A search of crystals that contain nitrogen for a prescribed volume per atom

For 9 crystals that contain nitrogen, the volume per atom is not yet known. The crystal that reaches 5.87 Å³, within 0.20 Å³, is located by calculating the candidates successively with GFN1-xTB in tblite 0.8.0. The following table gives the mean atomic mass of every candidate, which is available beforehand:

| candidate | structure | mean atomic mass (u) |
|---|---|---|
| AlB5AsN5 | Cm | 18.83 |
| Si5PbN8 | R-3m | 32.83 |
| Si2GeN4 | I-42d | 26.40 |
| AlB5PN5 | Cm | 15.17 |
| HfSi4PbN8 | R3m | 43.58 |
| InB6N7 | Fmm2 | 19.84 |
| AlB3N4 | R3m | 14.43 |
| AlGa4As4N | R3m | 61.96 |
| BN | wurtzite | 12.41 |

For crystals that contain nitrogen, previous results indicate that the volume per atom is mostly larger where the mean atomic mass is higher. The choice of the next candidate is based on this trend.

AlB5PN5 is calculated first and gives 12.26 Å³. A lower mean atomic mass is called for, as the last value was too high. For BN, with a mean atomic mass of 12.41 u, the calculation gives 5.91 Å³. This crystal therefore meets the requirement, and the search ends.